# Adjusting pressure to obtain a given maximum zone-centre phonon frequency without LO shift for AlAgSe2 (I-42d)

The question is at which pressure the maximum zone-centre phonon frequency without LO shift of AlAgSe2 (I-42d) reaches 381.7 cm⁻¹, within 2.0 cm⁻¹. I answer it with PBE calculations in VASP. The set of settings I can compute is fixed to 0, 1.5, 3 and 6 GPa, and no other setting can be checked.

My first calculation is at 0 GPa, with a result of 342.7 cm⁻¹. Because the starting setting was already at the edge of the range and its result was too low, the search can only move in one direction. I take 3 GPa and obtain 362.9 cm⁻¹. Drawing a straight line through the last two runs puts the target at roughly 5.8 GPa. I take 6 GPa, the nearest available, and get 381.2 cm⁻¹. With this the target is met, and I close the search after three runs.